# CdS (wurtzite): finding the share of S replaced by Te that gives a wanted mean nearest-neighbour distance

The aim here is to find the share of S replaced by Te at which CdS (wurtzite) has a mean nearest-neighbour distance of 2.5491 Å, to within 0.0100 Å. The runs were done with PBEsol in VASP 6.6.1. Bear in mind that we can only look at 0, 33.3, 50, 83.3 and 100 %, since those are the settings for which runs can be done here.

At 33.3 %, the starting point, the result is 2.5775 Å. The value is above the target. With only one point the direction is not yet known, so we tried 83.3 % next and got 2.6916 Å. That moved away from the target. Going the other way, to 0 %, gives 2.5246 Å. No setting reaches the target within the tolerance. The target of 2.5491 Å lies between the results for 0 % and 33.3 %, which are neighbours, but neither is close enough. The nearer one is 0 %, with 2.5246 Å. A straight line between the two results would hit the target at about 15 %.